### Matching the volume per atom of Al3CoPtRu (P4mm) to a target value through the biaxial strain in the (001) plane

For Al3CoPtRu (P4mm), the biaxial strain in the (001) plane giving a volume per atom of 12.52 Å³ (within 0.05 Å³) is determined by a series of PBEsol runs in VASP. Calculations are available for -3, -1.5, 0, +1.5 and +3 % only.

A first run at 0 % gives 12.91 Å³. It is known that stretching a crystal usually gives it more volume. As the current value is too high, -3 % is run next and gives 12.50 Å³. The target of 12.52 Å³ is met within the tolerance, and the search is stopped. Interpolation between the runs places exactly 12.52 Å³ at about -2.85 %.